# Strain along [11-20] under uniaxial stress as a handle on the transverse strain of BN (R3m)

Let's find, for BN (R3m), the strain along [11-20] under uniaxial stress at which the transverse strain is -0.236 %, allowing 0.020 % either way. The calculations are done with LDA in SIESTA 5.4.2. The runs available to us cover -2, -1, +1 and +2 %, and nothing in between.

First we try -1 %, which gives 0.111 %. With the value too high, and given that a crystal that is stretched in one direction usually shrinks across it, the next setting to try is +1 %. It gives -0.128 %. Drawing a straight line through these two points, the target falls at roughly +1.9 %. We go to +2 %, the closest setting we can use, and get -0.247 %. Close enough to -0.236 %, and the search ends after three runs.

Now lining up the runs in the order they were made gives the following table.

| strain (%) | transverse strain (%) |
|---|---|
| -1 | 0.111 |
| 1 | -0.128 |
| 2 | -0.247 |